Using PBEsol in GPAW, the longitudinal speed of sound is calculated candidate by candidate until one of the 12 crystals that contain lithium comes within 0.20 km/s of 3.69 km/s.

For each candidate, the table gives the mean atomic mass, which is known beforehand.

| candidate | mean atomic mass (u) |
|---|---|
| LiAuI2 (R3m) | 114.43 |
| KLiHgTe2 (I-4m2) | 100.37 |
| LiHg (CsCl type) | 103.77 |
| LiIn3 (Cu3Au type) | 87.85 |
| Li6SeS2 (I4/mmm) | 20.53 |
| SrLi3 (Fm-3m) | 27.11 |
| KLiCdTe2 (I-4m2) | 82.73 |
| LiBeCuIr (F-43m) | 67.93 |
| Li6BiAs (P4/mmm) | 40.69 |
| Li2Zn2AsP (P-4m2) | 41.76 |
| LiGaSe2 (Ima2) | 58.65 |
| LiAlGe (half-Heusler) | 35.52 |

Guided by earlier results for crystals that contain lithium, the search assumes that a higher mean atomic mass mostly means a lower longitudinal speed of sound.

First in line is Li6BiAs, with a longitudinal speed of sound of 4.17 km/s. With the result too high, LiGaSe2 follows, having a higher mean atomic mass of 58.65 u. It gives 3.76 km/s. That makes it the crystal sought, and the search stops after two runs.